### Searching crystals that contain selenium for a wanted band gap

Which of 15 crystals that contain selenium has a band gap of 2.014 eV, within 0.070 eV? We calculate the band gap with vdW-DF3-opt2 in Quantum ESPRESSO, one candidate at a time. Each candidate comes with a known mean atomic mass, as listed below:

```
candidate	mean atomic mass (u)
Ca3SnSe4 (Pm-3m)	69
CaSe (rock salt)	60
Zn3Al3Sb2AsSe3 (Cm)	69
Au2GeSe3 (Cm)	117
KNbSe3 (cubic perovskite)	74
ZnAlAsSe (R3m)	62
MgSc2Se4 (R-3m)	61
Zn2CdSe3 (Imm2)	80
CdSe (zinc blende)	96
GaInSe3 (P6_3/mmc)	84
Pb3Te2Se (P-3m1)	159
SiSe2 (CdI2 type)	62
Hf2TeSe2S (P3m1)	112
Zn4SeS3 (P-43m)	55
Sc2GeSe4 (R3m)	68
```

Among crystals that contain selenium, a higher mean atomic mass mostly goes with a smaller band gap, as earlier results show. The search uses this to choose its candidates.

1. The first candidate, ZnAlAsSe, gives 1.224 eV.
2. The value falls short, so the search moves to a lower mean atomic mass. CaSe, at 60 u, returns 2.017 eV.

This value meets the target of 2.014 eV, so the search has found its crystal.